## NbSi2B (R3m): mean nearest-neighbour distance against biaxial strain in the (0001) plane

Question: at which biaxial strain in the (0001) plane does the mean nearest-neighbour distance of NbSi2B (R3m) reach 2.292 Å, within 0.002 Å? We answer this with PBEsol calculations in GPAW. Only the settings -1.5, 0, +1.5 and +3 % are available for runs.

The search begins at -1.5 %, with a result of 2.276 Å.
So far the result is too low. From physics, stretching a crystal usually moves its atoms apart. The next setting is chosen on the side this points to. 0 % gives 2.287 Å.
The direction was right, but the step was too small. The next run is at +1.5 %, and it gives 2.298 Å.
The target of 2.292 Å lies between the results for 0 % and +1.5 %. These two settings are neighbours. Neither result falls within the tolerance. The nearest is 0 %, at 2.287 Å. A linear estimate puts the matching setting at about +0.7 %.